This entry finds the pressure at which the lattice parameter c of NbRu (P4/mmm) reaches 3.383 Å, within 0.005 Å. Calculations with PET-OMat-S in UPET 0.3.1 supply each value. Runs are possible at 0, 5, 10, 15 and 20 GPa only.

The first run, at 0 GPa, gives 3.428 Å.

The current value is too high. It is known that pressure usually shortens the lattice parameters. This points the search to 10 GPa, and the run there gives 3.380 Å.

The run at 10 GPa meets the target of 3.383 Å with 3.380 Å, after two runs in all.